Searching crystals that contain magnesium for a target volume per atom

The search covers 12 crystals that contain magnesium, looking for a volume per atom of 27.5 Å³ with a tolerance of 0.5 Å³. Each candidate is calculated separately with PBEsol in VASP 6.6.1. Each candidate comes with a known mean atomic mass, listed here.

| candidate | structure | mean atomic mass (u) |
|---|---|---|
| MgZnO2 | R3m | 30.4 |
| Mg3PH3 | Pm-3m | 15.3 |
| MgZnCdO3 | Cmc2_1 | 41.7 |
| MgCdAsCl | P3m1 | 61.8 |
| YMgGaO4 | I4mm | 35.3 |
| MgGaHC | P4/mmm | 26.8 |
| MgSiAsP | R3m | 39.6 |
| MgZr4GeC2 | P-6m2 | 60.7 |
| Mg14GaMo | Amm2 | 31.6 |
| Mg3Al2O6 | R3m | 20.3 |
| Mg4CdO5 | I-4m2 | 29.0 |
| Mg6SbPN2 | P4/mmm | 32.7 |

Earlier results for crystals that contain magnesium show that those with a higher mean atomic mass mostly have a larger volume per atom, and this guides the choice of candidates. First, MgGaHC is calculated, giving a volume per atom of 10.5 Å³. Since the result falls short of the target, the next choice is MgCdAsCl, whose mean atomic mass of 61.8 u is higher. It yields 27.6 Å³. With this result the crystal sought is found, and no further candidates are examined.